# Adjusting biaxial strain in its plane to reach a given mean nearest-neighbour distance in WMoSe4 (single layer)

Goal: a mean nearest-neighbour distance of 2.4875 Å for WMoSe4 (single layer), within 0.0030 Å, set by biaxial strain in its plane. All runs are Stillinger-Weber calculations in LAMMPS 22 Jul 2025. The answer must come from runs at -2, -1, 0, +1 and +2 %, since these are the only settings that can be computed.

The search begins at 0 %, with a result of 2.5172 Å.
The current value is too high, and stretching a crystal usually moves its atoms apart. The search therefore moves to -2 %. The result there is 2.4896 Å.
That meets the target within the tolerance. The search stops here after two runs.